It was to be found at which biaxial strain in its plane the minimum direct gap of SnSe (single layer) comes to 1.289 eV, within 0.008 eV. For this, calculations were run with HSE06@PBE in GPAW. All structures used here had first been relaxed with PBE. Runs can only be carried out at the following settings: -0.75, 0, +0.75 and +1.5 %.

At -0.75 %, the first run gave 1.127 eV.

Since the first run already used an extreme setting and its value came out too low, the search could only continue in one direction. The next run was made at +0.75 %, which gave 1.235 eV.

The last two runs, joined by a straight line, reach the target at about +1.50 %. The run at +1.5 %, the nearest available setting, gave 1.288 eV.

The target is met at +1.5 %, where 1.288 eV was obtained. Three runs were needed in all.